Which strain along [110] under uniaxial stress brings MgO (rock salt) to the wanted volume per atom

At which strain along [110] under uniaxial stress does MgO (rock salt) reach a volume per atom of 9.59 Å³, within 0.01 Å³? I worked this out with rigid-ion Morse calculations in LAMMPS. Only 0, +1.2, +2.4 and +3.6 % are available as settings for these runs.

I started at 0 %, which gave 9.53 Å³. With the current value too low, and given that stretching a crystal usually gives it more volume, the sensible next step was +1.2 %. It produced 9.59 Å³. This lands close enough to the target of 9.59 Å³, and the search ended after two runs.